## Solving for the biaxial strain in the (001) plane at which MgSiN2 (I-42d) reaches a target mean nearest-neighbour distance

We seek the biaxial strain in the (001) plane at which MgSiN2 (I-42d) has a mean nearest-neighbour distance of 1.831 Å, within 0.001 Å. The calculations use r2SCAN+D4 in VASP 6.6.1. The available settings are -3.6, -2.4, -1.2 and 0 %. No others can be used.

The first run is at −1.2 %. It gives 1.826 Å.

The value so far is too low. We know that stretching a crystal usually moves its atoms apart. The next setting is therefore 0 %. It gives 1.831 Å.

The target of 1.831 Å is met within the tolerance. The search stops here.